To find a crystal among 15 crystals that contain gallium with a band gap of 0.79 eV (within 0.10 eV), I calculated candidates one at a time using PBE in GPAW with local orbitals. Structures came from an earlier relaxation with PBEsol.

The table lists the known mean atomic mass for each candidate.

| candidate | structure | mean atomic mass (u) |
|---|---|---|
| GaInAsN | P3m1 | 68 |
| Ga2In6SbAs7 | Amm2 | 92 |
| GaInS3 | R32 | 56 |
| AlGaSbN | Pmm2 | 58 |
| Ga3AsP2 | Cc | 58 |
| GaAlN2 | P3m1 | 31 |
| Ga3SbAs2 | Imm2 | 80 |
| Ga2AsP | Pmn2_1 | 61 |
| Al2GaAsP2 | Imm2 | 43 |
| Ga3AsP2 | Imm2 | 58 |
| GaAlN2 | P2/m | 31 |
| GaInN2 | P3m1 | 53 |
| ScAlGa4In2O12 | P1 | 39 |
| Ga4As3P | Amm2 | 67 |
| Al3Ga2As2P3 | Cm | 46 |

For crystals that contain gallium, earlier results suggest that a higher mean atomic mass usually comes with a smaller band gap, so the choice follows that trend.

The first candidate is Ga3AsP2 (Imm2), and its band gap comes out as 1.42 eV. To bring the value down, GaInAsN is next, as its mean atomic mass is higher (68 u). The result is 0.00 eV. From a linear estimate, the target should be near a mean atomic mass of 62 u. Among the remaining crystals, Ga2AsP (61 u) is closest and gives 1.16 eV. Based on a straight line through the previous two results, a mean atomic mass of about 63 u should do it. That makes Ga4As3P (67 u) the best choice left, and it gives 0.81 eV. With that, the search is over, since this crystal meets the target within tolerance.